## Setting pressure for a target change in volume per atom in LuYAl2O6 (P4/mmm)

This entry seeks the pressure at which LuYAl2O6 (P4/mmm) has a change in volume per atom of -1.285 %. A deviation of 0.100 % is accepted. The runs use PBEsol in GPAW 26.7.0. Only the settings 1.5, 3, 4.5 and 6 GPa are available for runs.

Run one is at 1.5 GPa. It gives -0.677 %. The first setting tried was the outermost one available. The value it produced was too high. Only one direction is left open. The next run uses 3 GPa and returns -1.331 %.

This lies within the tolerance, and the search ends. Interpolation between the runs puts exactly -1.285 % at about 2.89 GPa.